**Searching crystals of space group Pmm2 for a target density**

Task: find which of 12 crystals of space group Pmm2 has a density of 6.53 g/cm³ within 0.20 g/cm³, calculating the density with PBE in the unnamed plane-wave code for one candidate at a time. Known mean atomic mass of each candidate:

| candidate | mean atomic mass (u) |
|---|---|
| Hf5Ta3Si8 | 103.75 |
| NbCo2Ni | 67.37 |
| BaSrHfTiO6 | 54.73 |
| CoCu5Sn2 | 76.76 |
| Ag5AuSn2 | 121.72 |
| ZrTiNb2Si4 | 54.66 |
| Ti5Ta3Si8 | 62.93 |
| HfNb3Si4 | 71.19 |
| Zr5Ta3Si8 | 76.48 |
| YGaIn2As4 | 85.99 |
| NaBiTeS | 97.91 |
| YGaIn2N4 | 55.54 |

Earlier results for crystals of space group Pmm2 show that those with a higher mean atomic mass mostly have a higher density. This guides the choice. Ti5Ta3Si8 comes first and yields 6.90 g/cm³. Above the target, so a lower mean atomic mass is needed: YGaIn2N4, at 55.54 u, gives 7.20 g/cm³. YGaIn2N4 contradicts the rule of thumb, moving away from the target. The mean atomic mass is not all that counts, and the search goes on. To come down, the search turns to a lower mean atomic mass: ZrTiNb2Si4 (mean atomic mass 54.66 u) yields 5.61 g/cm³. Too low, hence BaSrHfTiO6, with mean atomic mass 54.73 u, which is higher. It gives 6.61 g/cm³. So this crystal is the one sought.